We are given 13 films with (001) faces and wish to find one whose electron affinity lies within 0.10 eV of 4.99 eV. The electron affinity is computed for a single candidate at a time, with optB88-vdW in CP2K. The crystal structures had been relaxed beforehand with PBEsol. From earlier calculations, the band gap of each candidate is already known, as listed below.

```
candidate,crystal structure,film,band gap (eV)
Ba2ICl3(001),–,"9 Å, I at the surface",4.3
CsRbCl2(001),–,"14 Å, Rb at the surface",4.5
Ba2BrCl3(001),–,"9 Å, Br at the surface",4.9
TaAlSeO3(001),–,"10 Å, Se at the surface",1.2
BaCl2(001),–,"9 Å, Cl at the surface",5.2
ScInO3(001),C2/m,19.7 Å,2.8
TiGeO4(001),P2_1/c,9.8 Å,2.0
Bi2O3(001),P-42_1c,8.3 Å,1.9
Li2CO3(001),C2/c,5.6 Å,5.1
Ba2Cl3F(001),–,"9 Å, F at the surface",4.7
CsTlCl2(001),–,"14 Å, Tl at the surface",3.4
CsAgCl2(001),–,"14 Å, Ag at the surface",2.1
CsCl(001),–,"14 Å, Cs at the surface",4.6
```

Among films with (001) faces, a larger band gap has mostly gone with a smaller electron affinity in earlier results, and this guides which candidate to try. The first candidate is CsRbCl2(001), whose electron affinity comes out at 1.62 eV. Too low, so a smaller band gap is wanted. We take TaAlSeO3(001) (1.2 eV), which yields 4.98 eV. This is the crystal that meets the target of 4.99 eV, and we stop after two runs.